**Search among crystals that contain aluminium for a target estimated Vickers hardness**

This report tracks a search among 12 crystals that contain aluminium for an estimated Vickers hardness of 14.03 GPa within 0.05 GPa, using GFN1-xTB in tblite, one candidate per run. Known volume per atom of the candidates, from earlier calculations:

| candidate | structure | volume per atom (Å³) |
|---|---|---|
| AlIn4AsP4 | Imm2 | 25.539 |
| AlB5As2P4 | Cm | 13.739 |
| GaAlAs2 | P-4m2 | 22.805 |
| Al3Ga4As7 | Cm | 22.978 |
| Al2Ga3InAs5P | Cm | 23.161 |
| Al3Ga4As6P | I-4m2 | 22.871 |
| Al3AsP2 | P3m1 | 21.453 |
| Al4As3P | R3m | 21.561 |
| Al3Ga3AsP5 | Pmm2 | 22.028 |
| Al3Ga2As4P | R3m | 22.340 |
| Al5BAs6 | Pmm2 | 20.055 |
| AlGaIn2P4 | Pm | 23.878 |

In earlier results for crystals that contain aluminium, the estimated Vickers hardness is mostly lower where the volume per atom is larger. This is used to pick candidates. Starting with Al5BAs6, we obtain an estimated Vickers hardness of 4.83 GPa. Below target. The next candidate, AlB5As2P4, has a smaller volume per atom of 13.739 Å³ and gives 14.04 GPa. With the target, 14.03 GPa, met, this is the crystal sought. The search ends after two runs.